Search among crystals that contain phosphorus for a target band gap

To identify a crystal with a band gap of 0.41 eV (tolerance 0.08 eV) among 15 crystals that contain phosphorus, candidates were calculated sequentially with SCAN in GPAW. The calculations were performed on structures previously relaxed with PBE. The mean atomic mass of each candidate is already known and is listed below.

```
candidate,structure,mean atomic mass (u)
Fe4AsP,P4mm,55
Al5GaAsP5,Cm,36
BaP2,P6/mmm,66
AlGa2P3,Imm2,43
AlInAsP,Pmm2,62
Fe2PI,P-6m2,67
GaInAsP,Pm,73
InSbAsP,Pmm2,86
InBAsP,Pmm2,58
AlGa2AsPN,C222_1,48
Al2Ga4Sb3P3,Cm,66
Al4As3P,Cm,45
Ga2AsP,C2/m,61
Fe4BiP,P4mm,77
Al6As5P,P31m,47
```

For crystals that contain phosphorus, earlier results indicate that a higher mean atomic mass mostly goes with a smaller band gap. The next candidate is chosen on this basis. The search starts with AlInAsP, which gives 1.26 eV. Above target. Next is Fe4BiP, with a higher mean atomic mass (77 u). Result: 0.00 eV. The linear estimate is a mean atomic mass of about 72 u. Among the candidates not yet calculated, GaInAsP is closest with 73 u. It gives 0.43 eV. This is the required crystal. The search is complete after three runs.